One candidate at a time, PBE+D3(BJ) calculations in CP2K 2026.2 give the effective electron mass of 8 crystals that contain phosphorus, until one reaches 0.042 mₑ within 0.010 mₑ. A relaxation with r2SCAN preceded these calculations and fixed the structures. Known from earlier work, the band gap of each candidate is shown below.

| candidate | band gap (eV) |
|---|---|
| PbP2H5CI3 (Amm2) | 0.846 |
| SnP2H5CI3 (Amm2) | 1.094 |
| GeP2H5CI3 (Amm2) | 0.984 |
| NaSrIn3P4 (P-43m) | 0.312 |
| AlGa2In3As2P4 (Cm) | 0.681 |
| B3PN2 (Imm2) | 0.863 |
| GaIn2AsP2 (Cm) | 0.387 |
| AlGaInAsP2 (Cm) | 0.981 |

For crystals that contain phosphorus, previous calculations show a trend: the band gap and the effective electron mass mostly rise together. A larger band gap therefore suggests a larger effective electron mass.

We begin with GeP2H5CI3. Its effective electron mass comes out as 0.345 mₑ. The last value is too high. A smaller band gap points to NaSrIn3P4, at 0.312 eV, which gives 0.048 mₑ. This result lies within the tolerance, which identifies the crystal being searched for.